**Data for GaInN2 (R3m): volume per atom against biaxial strain in the (0001) plane**

The biaxial strain in the (0001) plane at which the volume per atom of GaInN2 (R3m) comes to 14.30 Å³, within 0.03 Å³, is sought. Calculations were performed with PET-OMat-S in UPET. No settings other than 0, +0.75, +1.5 and +2.25 % were considered in the calculations.

At 0 %, the first run yields 13.91 Å³. The next run used +0.75 %, which gave 14.07 Å³. This setting was chosen on the side indicated by physics, since stretching a crystal usually gives it more volume and the preceding value was too low. The last two runs, joined by a straight line, place the target at about +1.83 %. At +1.5 %, the nearest setting available, 14.23 Å³ is obtained. The direction of the last step was correct, but the step was too small. A run at +2.25 %, further in the same direction, gives 14.39 Å³. The closest result, 14.23 Å³, was obtained with +1.5 %, but it lies outside the tolerance, as does the result for the other neighbouring setting. Of the two settings, +1.5 % and +2.25 %, neither reaches 14.30 Å³, which lies between their results. Linear interpolation gives about +1.83 %.